Locating a target volume per atom for ZnHgTeSe (R3m) by scanning the biaxial strain in the (10-10) plane

The target is a volume per atom of 28.1 Å³ (within 0.1 Å³) for ZnHgTeSe (R3m). Calculations with r2SCAN in VASP locate the required biaxial strain in the (10-10) plane. Within this study, simulations are restricted to -3, -2, -1 and 0 %.

At 0 %, the initial calculation yields 29.0 Å³. At this stage the result is too high. It is known that stretching a crystal usually gives it more volume. The search therefore moves to -2 %, which yields 28.4 Å³.

From a straight line through the two latest results, the target lies near -3.0 %. We use -3 %, the closest setting, and obtain 28.1 Å³. The result agrees with the target of 28.1 Å³ within the tolerance, and the search is complete.